# Search over share of C replaced by B for a target lattice parameter c in K2PtC2 (P-3m1)

At which share of C replaced by B does the lattice parameter c of K2PtC2 (P-3m1) come to 5.226 Å, within 0.003 Å? Calculations with PET-OMat-S+D3(BJ) in UPET 0.3.1 are used to answer this. The available settings were limited to 0, 8.33, 16.67 and 25 %.

The first run, at 16.67 %, gives 5.249 Å. A second run at 25 % is needed, because the value is too high and one point alone does not show the direction. It gives 5.269 Å.

From a linear estimate through the last two runs, the target lies near 7.1 %, so the next run is at 8.33 %, the closest setting available. It gives 5.226 Å. With this value inside the tolerance, the search stops after three runs.

For reference, each run described above appears in the following table, in order of execution.

```
share replaced (%)	c (Å)
16.67	5.249
25	5.269
8.33	5.226
```